A crystal with the wanted Young's modulus among crystals of space group P-3m1 that contain oxygen

The question was which of these 11 crystals of space group P-3m1 that contain oxygen has a Young's modulus of 75 GPa, give or take 5 GPa. I ran the candidates one by one with PBEsol in Quantum ESPRESSO 7.5.

These are the formation energies from earlier calculations, one per candidate.

```
candidate  formation energy (eV/atom)
GaTlAg2O4                       -0.80
YAl2InO6                        -2.83
AlGaCu2O4                       -1.74
GaInCu2O4                       -1.24
ScAlCu2O4                       -2.21
La2SO2                          -3.23
AlGa2InO6                       -2.06
ScAl2InO6                       -2.86
AlGaAg2O4                       -1.65
ScInCu2O4                       -1.80
BaSr2O3                         -2.73
```

Earlier results for crystals of space group P-3m1 that contain oxygen show that those with a higher formation energy mostly have a lower Young's modulus. I used that to pick the next candidate.

The first candidate was ScAl2InO6. Its Young's modulus came out at 251 GPa. Too high. Next was GaTlAg2O4, with a higher formation energy of -0.80 eV/atom. The result was 73 GPa. This one fits, so I stopped here.